This work finds, by SevenNet-l3i5 calculations with SevenNet, the biaxial strain in the (10-10) plane for which the volume per atom of Zr2GaFe3 (P6_3/mmc) equals 15.125 Å³ to within 0.020 Å³. The accessible settings are limited to 0, +0.8, +1.6 and +2.4 %.

At 0 %, the initial calculation yields 14.992 Å³. The value so far is too low. Since stretching a crystal usually gives it more volume, the next run uses +1.6 % and gives 15.242 Å³. The linear estimate from the last two runs is about +0.85 %. At +0.8 %, nearest to it, the result is 15.115 Å³. The result agrees with the target of 15.125 Å³ within the tolerance, and the search is complete.